### Screening crystals that contain zinc for a given band gap

The aim is to find, among 13 crystals that contain zinc, one whose band gap equals 3.112 eV within 0.100 eV. Candidates are calculated one at a time with PBEsol, using Quantum ESPRESSO 7.5. Values of formation energy for all candidates, known from earlier calculations, are collected in the table below.

| candidate | formation energy (eV/atom) |
|---|---|
| Ca4ZnCdN4 (Cmmm) | −0.722 |
| Zn2GeSn2O8 (C2/m) | −1.559 |
| ZnSiCS (P3m1) | −0.198 |
| ScZnTl (P6_3/mmc) | −0.269 |
| ZnS (P6_3mc) | −0.824 |
| ZnTl3Cl5 (I4/mcm) | −1.071 |
| Zn2Sn2AsP3 (C2) | −0.174 |
| Rb2K2ZnP2 (R3m) | −0.363 |
| ZnHgAsBr (R3m) | −0.267 |
| Zn2GaAgS4 (Ama2) | −0.631 |
| MgZnSiGeP4 (I-4) | −0.293 |
| ZnSnPbS3 (P3m1) | −0.476 |
| Zn2BeS3 (Imm2) | −0.906 |

For crystals that contain zinc, earlier results indicate that the band gap is mostly smaller where the formation energy is higher. This trend guides the search.

The first candidate is ZnS, with a calculated band gap of 2.123 eV. This is below the target, so a crystal with a lower formation energy is next: ZnTl3Cl5, with −1.071 eV/atom. It gives 3.076 eV. The search is thus complete after two runs, with this crystal as the result.